Locating a target density among crystals of space group Cm

A density of 5.35 g/cm³, within 0.10 g/cm³, is sought among 14 crystals of space group Cm, calculating the candidates one by one with LDA in CP2K 2026.2.

Already known for each candidate is the mean atomic mass, listed as follows.

| candidate | mean atomic mass (u) |
|---|---|
| Ge2BiSbTe2Se3 | 108 |
| AlIn5P2N4 | 60 |
| Ge2BiSbTeSe4 | 102 |
| Mg3ZnSe4 | 57 |
| Mg2ZnCd2O5 | 42 |
| Ga2In4As5P | 84 |
| Sn3Pb3SeS5 | 101 |
| Zn2AlAgS3O | 47 |
| Si10GeC | 30 |
| AlGa4InSb6 | 96 |
| Ti5GeSnC5 | 41 |
| Zn3Al3SbAs2Se3 | 65 |
| Zn5PbSe3S3 | 72 |
| Mg2CdHg2Te3S2 | 101 |

Earlier results for crystals of space group Cm show that those with a higher mean atomic mass mostly have a higher density. The choice of candidate follows this rule.

The first candidate is Mg2CdHg2Te3S2, with a density of 5.75 g/cm³.

Too high. Moving to a lower mean atomic mass, the next candidate is AlGa4InSb6 (96 u), which gives 5.52 g/cm³.

The last two results, joined by a straight line, point to a mean atomic mass of about 92 u. Of the remaining crystals, Ga2In4As5P, with 84 u, is closest and gives 5.50 g/cm³.

Since the result is too high, Zn3Al3SbAs2Se3 is taken next, with its lower mean atomic mass of 65 u. It gives 4.72 g/cm³.

Drawn through the last two results, a straight line meets the target at a mean atomic mass of about 80 u. Nearest among those left is Zn5PbSe3S3, at 72 u. It yields 5.42 g/cm³.

The crystal sought is thus found, its value meeting the target of 5.35 g/cm³ within the tolerance.